Searching crystals of three elements for a target formation energy

The target is a formation energy of −2.388 eV/atom with a tolerance of 0.060 eV/atom, among 10 crystals of three elements. Calculations use PW91 in GPAW, one candidate at a time. The mean atomic mass of each candidate is known in advance and given below.

| candidate | structure | mean atomic mass (u) |
|---|---|---|
| TiNbC2 | P4/mmm | 41.2 |
| AgBiSe2 | P4/mmm | 118.7 |
| ZrTiN2 | P-6m2 | 41.8 |
| NbW2C3 | P-6m2 | 82.8 |
| Mg3ZnO4 | Pm-3m | 25.3 |
| Li2AgSn | F-43m | 60.1 |
| MnNi2Ge | Heusler | 61.2 |
| InCuO2 | P-6m2 | 52.6 |
| AlNi2W | Heusler | 82.1 |
| YAuTe2 | R3m | 135.3 |

Earlier calculations on crystals of three elements show mean atomic masses and formation energies rising mostly together: a higher mean atomic mass tends to come with a higher formation energy. The search relies on this.

The first calculation, for YAuTe2, gives a formation energy of −0.770 eV/atom. The last result is above the target, so Li2AgSn follows, whose mean atomic mass of 60.1 u is lower. It yields −0.386 eV/atom. The result for Li2AgSn moved away from the target, against the rule of thumb, so the mean atomic mass is not all that counts. The search continues. To bring the value down, the next choice has a lower mean atomic mass: TiNbC2, with 41.2 u, giving −0.807 eV/atom. This is too high, so the next candidate has a lower mean atomic mass: Mg3ZnO4, at 25.3 u. It gives −2.406 eV/atom. That matches the target of −2.388 eV/atom, and the search among the crystals stops here.